At which pressure does GaP (zinc blende) attain a minimum direct gap of 2.86 eV, to within 0.01 eV? This was determined from HSE06@PBE calculations performed with GPAW 26.7.0. Structural relaxation had been carried out beforehand using PBEsol. Calculations are available only at the following settings: 0, 0.5, 1 and 1.5 GPa.

At 1 GPa, the calculation gives 2.91 eV.

This lies above the target. A second run at 0.5 GPa, needed to determine the direction of change, yields 2.86 eV.

This lies within the tolerance of the target value, and the search therefore stops here.